Task: find which of 14 crystals that contain calcium has a formation energy of -0.810 eV/atom, within 0.100 eV/atom. The formation energy is calculated for one candidate at a time with PBEsol in GPAW 26.7.0.

The table below gives the mean atomic mass of every candidate, known in advance.

```
candidate,structure,mean atomic mass (u)
CaAu2O4,I4_1/a,71.14
CaGe2,R-3m,61.78
Ca4As2S,P3m1,48.89
SrCaRu2O6,Fm-3m,42.58
SrCaScVO6,I-4,31.96
BaCaVO4,I4mm,41.76
Ca2ZrTiO6,P4mm,31.52
CaHfCuO4,I4mm,49.44
CaMn2Se4,spinel,66.55
CaZrFe4,F-43m,59.11
CaCo2AsP,I4mm,52.77
Ca2Bi,I4/mmm,96.38
CaCdO2,P4/mmm,46.12
CaPt3O6,Cmmm,72.13
```

Guiding rule, from earlier results for crystals that contain calcium: the mean atomic mass and the formation energy mostly rise together, so a higher mean atomic mass points to a higher formation energy. The first candidate is CaZrFe4. Its formation energy comes out as 0.011 eV/atom. This is too high, so a crystal with a lower mean atomic mass is next: CaCdO2, with 46.12 u. It gives -2.060 eV/atom. Fitting a straight line to the last two results gives a mean atomic mass near 53.96 u. CaCo2AsP, with 52.77 u, is closest among those left and returns -0.781 eV/atom. This is the crystal that was looked for, and the search ends.